# Which pressure brings NaF (rock salt) to the set lattice parameter a

Goal: find the pressure at which the lattice parameter a of NaF (rock salt) reaches 4.5018 Å, within 0.0050 Å. Calculations with PET-OMAD-S+D3(BJ) in UPET answer this. Runs are possible only at 0, 1.5, 3 and 4.5 GPa.

Run one is at 0 GPa and gives 4.5781 Å. Current result too high, and pressure usually shortens the lattice parameters, so the search moves to 1.5 GPa. Result: 4.5374 Å. A straight line through the last two runs reaches the target at about 2.8 GPa. The nearest available setting is 3 GPa, which gives 4.5013 Å. Close enough to 4.5018 Å, and the search stops here.